### Which of the crystals of space group I-4 comes closest to the wanted band gap

Among 11 crystals of space group I-4, one is sought whose band gap equals 3.4 eV to within 0.1 eV. Candidates are calculated one by one with WC in Quantum ESPRESSO. Prior to the calculations, each structure was relaxed using r2SCAN.

The table gives the known mean atomic mass for every candidate.

<table>
<tr><th>candidate</th><th>mean atomic mass (u)</th></tr>
<tr><td>GaIn4As5</td><td>90.4</td></tr>
<tr><td>Zr2HfTiO8</td><td>44.7</td></tr>
<tr><td>MgCdSi2As4</td><td>61.6</td></tr>
<tr><td>Al2CuAgTe4</td><td>92.0</td></tr>
<tr><td>GaIn4N5</td><td>59.9</td></tr>
<tr><td>GaIn4Sb5</td><td>113.8</td></tr>
<tr><td>In2CuAgTe4</td><td>113.9</td></tr>
<tr><td>MgCdSi2P4</td><td>39.6</td></tr>
<tr><td>Tl2CuAgTe4</td><td>136.3</td></tr>
<tr><td>Cd2SiGeP4</td><td>56.2</td></tr>
<tr><td>GaIn4P5</td><td>68.4</td></tr>
</table>

For crystals of space group I-4, earlier results indicate that the band gap is mostly smaller where the mean atomic mass is higher. This serves as a guide.

The search starts with GaIn4Sb5, which gives 0.0 eV. To raise the value, a candidate with a lower mean atomic mass is taken: Zr2HfTiO8, at 44.7 u. The result is 3.4 eV. The target was 3.4 eV. This crystal meets it within the tolerance, so the search stops here.